Which of 8 crystals of space group P6/mmm has a density of states near the Fermi level of 0.313 states/eV per atom, within 0.020 states/eV per atom? I calculated the density of states near the Fermi level with rSCAN in GPAW, one candidate at a time.

Earlier calculations give the mean nearest-neighbour distance of all candidates, as listed below.

```
candidate  mean nearest-neighbour distance (Å)
HfB2                                     2.044
LaCu2                                    2.707
LaZn5                                    2.701
TiCu2                                    2.466
AlB2                                     1.943
YZn5                                     2.638
YB2                                      2.169
YSi2                                     2.592
```

I relied on a trend seen in earlier results for crystals of space group P6/mmm: where the mean nearest-neighbour distance is larger, the density of states near the Fermi level is mostly higher as well.

My first calculation was for AlB2. The result is 0.117 states/eV per atom. Since the result is too low, the next candidate has a larger mean nearest-neighbour distance. I chose YB2 (2.169 Å), which gives 0.287 states/eV per atom. The result lies below the target, so the next candidate was TiCu2, with a larger mean nearest-neighbour distance of 2.466 Å. Its result is 0.668 states/eV per atom. I made three runs in total and did not find the crystal I was looking for. By the rule behind the search and the values obtained, its mean nearest-neighbour distance should lie between 2.169 Å and 2.466 Å. None of the candidates left untried falls in that window. The nearest value came from YB2, with 0.287 states/eV per atom.